## A target c-axis Drude plasma energy among crystals that contain molybdenum

Which of 10 crystals that contain molybdenum reaches a c-axis Drude plasma energy of 5.1 eV, within 0.2 eV? To answer this, the c-axis Drude plasma energy is computed with r2SCAN in VASP for one candidate at a time. The table below lists the Fermi velocity of each candidate, as known from earlier calculations.

| candidate | structure | mean Fermi velocity (×10⁵ m/s) |
|---|---|---|
| CuMo | P4/mmm | 5.919 |
| Pt2Mo | I4/mmm | 2.408 |
| TiMoC | P3m1 | 2.039 |
| MoB2 | P6/mmm | 6.728 |
| MoGeC2 | R3m | 3.274 |
| Nb2Mo | I4/mmm | 5.443 |
| MoP | WC type | 6.422 |
| AlMoN2 | P3m1 | 2.356 |
| Ru2Mo | I4/mmm | 4.404 |
| VMoC2 | R3m | 3.512 |

Since, among crystals that contain molybdenum, the c-axis Drude plasma energy has mostly been higher where the Fermi velocity is higher, the workflow takes this into account when choosing the next candidate.

1. The search starts with TiMoC, and the calculation gives 1.8 eV.
2. The result falls short of the target, so the search moves to Ru2Mo, whose Fermi velocity of 4.404 ×10⁵ m/s is higher. It gives 6.8 eV.
3. From the last two points, a linear estimate suggests a Fermi velocity of roughly 3.600 ×10⁵ m/s. The candidate nearest to this is VMoC2, with 3.512 ×10⁵ m/s, and its result is 4.7 eV.

The search finishes without success after three runs. The computed values, read together with the selection rule, narrow the expected Fermi velocity to the range from 3.512 ×10⁵ m/s to 4.404 ×10⁵ m/s, and no candidate that has not yet been run lies within it. The closest of the completed calculations was for VMoC2, which gave 4.7 eV.